Selecting from crystals of three elements by band gap

Which of 9 crystals of three elements has a band gap of 2.3 eV, to within 0.1 eV? Each candidate is calculated in turn with WC in GPAW. The candidates and their formation energy, taken from earlier calculations, are shown below.

```
candidate     structure  formation energy (eV/atom)
InNiCu2           F-43m                       -0.03
InAuSn     half-Heusler                       -0.22
ZnCdSe2           P-4m2                       -0.61
Al3AuRu2         P4/mmm                       -0.63
Sc3C2Cl           P-3m1                       -1.08
YAlAs2           P4/mmm                       -0.75
Al3As2P            P3m1                       -0.50
SiGe6O8           F-43m                       -1.50
ZnCd2F6           P-3m1                       -2.13
```

The choice is guided by earlier results for crystals of three elements: in these, the band gap is mostly smaller where the formation energy is higher.

The search starts with Al3As2P, which gives 1.3 eV. This is too low, so a crystal with a lower formation energy is tried next: Sc3C2Cl, whose formation energy is -1.08 eV/atom. It gives 0.4 eV. Contrary to the rule of thumb, Sc3C2Cl takes the value further from the target. Evidently the formation energy is not the only factor. As the result is too low, the search moves to a lower formation energy, choosing ZnCd2F6 (-2.13 eV/atom). This gives 2.8 eV. As the result is too high, the search moves to a higher formation energy, choosing SiGe6O8 (-1.50 eV/atom). This gives 2.3 eV. This is the crystal that matches 2.3 eV, so the search finishes here.